Question: at which biaxial strain in the (001) plane does the density of NbVO5 (Cm) reach 3.841 g/cm³, within 0.007 g/cm³? Calculations with PBE in SIESTA 5.4.2 are used to answer it. The available settings are restricted to -1.5, 0, +1.5 and +3 %.

Run 1 is made at 0 %. Result: 3.948 g/cm³. +3 % is chosen next because the value so far is too high and stretching a crystal usually lowers its density. It gives 3.843 g/cm³. The value is within the tolerance. The search ends.